## Lattice parameter a as a selection criterion for crystals of space group P-43m that contain carbon

Candidates are drawn from 8 crystals of space group P-43m that contain carbon, and for each in turn the lattice parameter a is calculated with GFN1-xTB in tblite. The aim is a value of 4.9599 Å, within 0.0200 Å. The mean atomic mass of each candidate is already known and is listed below.

| candidate | mean atomic mass (u) |
|---|---|
| SiGe3C4 | 37 |
| Si3SnC4 | 31 |
| Si3PbC4 | 42 |
| SiGe4C3 | 44 |
| Si3C5 | 18 |
| Ge7C | 65 |
| Si3GeC4 | 26 |
| Ti3SiC4 | 27 |

In earlier results for crystals of space group P-43m that contain carbon, those with a higher mean atomic mass have mostly shown a larger lattice parameter a. The search makes use of this.

Ge7C is taken first. Its lattice parameter a is 5.5405 Å.

With the result above the target, SiGe4C3 follows, having a mean atomic mass of 44 u, which is lower. Its result is 4.9575 Å.

The result falls within the tolerance of the target, so this is the crystal being sought.